**Volume per atom of MgSc2V2Cd (Cmmm) as a function of biaxial strain in the (001) plane**

The question considered here is at which biaxial strain in the (001) plane the volume per atom of MgSc2V2Cd (Cmmm) reaches 18.81 Å³, to within 0.02 Å³. It is answered by calculations with PBEsol in GPAW. The available settings are restricted to 0, +0.8, +1.6 and +2.4 %, and no intermediate values can be computed.

Starting at 0 %, one obtains 18.59 Å³. The next run uses +1.6 % and gives 18.80 Å³. This setting was chosen because the value so far was too low, and stretching a crystal usually gives it more volume. The deviation from the target is within the tolerance, and the search ends here.